The aim was to find the strain along [11-20] under uniaxial stress at which the transverse strain of PtSn (NiAs type) reached −0.61 %, within 0.07 %. This was determined by calculations with PBE in VASP. The runs were restricted to the following settings: -2, -1, +1 and +2 %.

The first run, at −2 %, gave 0.87 %. It was known that a crystal that is stretched in one direction usually shrinks across it. As the value was too high, +1 % was chosen next, and it gave −0.41 %. The last step had gone the right way but not far enough, so the next run was made further on, at +2 %. It gave −0.78 %. No setting met the tolerance. The target of −0.61 % fell between the results for the neighbouring settings +1 % and +2 %, yet both missed it. +2 % came closest, at −0.78 %. Linear interpolation between the two placed the target at about +1.5 %.